Searching crystals that contain strontium for a given bulk modulus

Which of 10 crystals that contain strontium has a bulk modulus of 35 GPa, to within 6 GPa? We calculate the bulk modulus for one candidate at a time, using PBEsol in the unnamed plane-wave code.

Earlier calculations give the formation energy of each candidate, as listed in the table below.

```
candidate     structure  formation energy (eV/atom)
Sr3Si2Sb4          C2/c                       −0.61
SrEu               Cmmm                        0.03
SrYbMg4Sb4         P2/m                       −0.72
Sr5Ta2Nb2O15      P-3m1                       −3.06
Sr2SiO4          I4/mmm                       −2.94
Sr2ClF3             R3m                       −3.56
SrCaMg4Sb4         P2/m                       −0.74
BaSrHfTiO6       P4/nmm                       −3.30
SrTi2SnO6        P4/mmm                       −2.77
Sr2ScNbO6         Fm-3m                       −3.20
```

Earlier results for crystals that contain strontium show that formation energy and bulk modulus mostly move in opposite directions, so that a higher formation energy tends to go with a smaller value of bulk modulus. We use this to guide the choice among the candidates.

1. For Sr2ScNbO6, our first candidate, the result is 164 GPa.
2. The value lies above the target, so the next candidate should have a higher formation energy. We take Sr3Si2Sb4, with −0.61 eV/atom, and obtain 36 GPa.

With this result the search ends, since the crystal matches the target of 35 GPa.